This brief searches 10 crystals with the rock-salt structure for a lattice parameter a of 4.829 Å within 0.080 Å. Candidates are calculated one by one with CHGNet 0.3.0 in the chgnet package.

The mean atomic mass of each candidate is already known and is listed below.

\begin{tabular}{lr}
\hline
candidate & mean atomic mass (u) \\
\hline
NaH & 12.00 \\
NaF & 20.99 \\
LaSb & 130.34 \\
ErP & 99.12 \\
AsTe & 101.26 \\
SrS & 59.84 \\
HfC & 95.25 \\
AgCl & 71.66 \\
PbTe & 167.40 \\
TaB & 95.88 \\
\hline
\end{tabular}

In crystals with the rock-salt structure, as earlier results show, a larger lattice parameter a mostly accompanies a higher mean atomic mass. The search uses this as a guide. The first candidate is ErP, with a lattice parameter a of 5.611 Å. The last result is too high, so a crystal with a lower mean atomic mass comes next: SrS, at 59.84 u. It gives 6.068 Å. Against the rule of thumb, SrS lands further from the target. The mean atomic mass alone does not decide the outcome, and the search goes on. As the value is above the target, NaH is chosen next for its lower mean atomic mass of 12.00 u. It yields 4.826 Å. The search ends with this crystal, which meets the target after three runs.